This section determines the pressure at which Zn2CdHgS4 (P3m1) has a lattice parameter c of 13.0258 Å, to within 0.0200 Å, using MACE-MPA-0 calculations in MACE. Only a fixed set of settings could be run, namely 0, 2, 4, 6 and 8 GPa.

The first run, at 6 GPa, gave 13.0787 Å. The last result was too high, and because pressure usually shortens the lattice parameters, the following run used 8 GPa. It returned 13.0158 Å. Since this value lies within the tolerance, no further runs were needed, and the search took two runs in total.